## A wanted strain normal to the plane for MgHgI4 (P-4m2) by adjusting the biaxial strain in the (001) plane

At which biaxial strain in the (001) plane does the strain normal to the plane of MgHgI4 (P-4m2) reach -1.02 %, within 0.20 %? Runs with PBE+D3(BJ) in VASP answer this. Runs are restricted to -1.5, -0.75, +0.75 and +1.5 %, and the search is confined to these settings.

A first run at -0.75 % yields 0.99 %.

It is known that a crystal that is stretched in a plane usually gets thinner across it. Because the current value is too high, the next run used +0.75 % and obtained -0.98 %. That result is within the tolerance, and the search stops after two runs.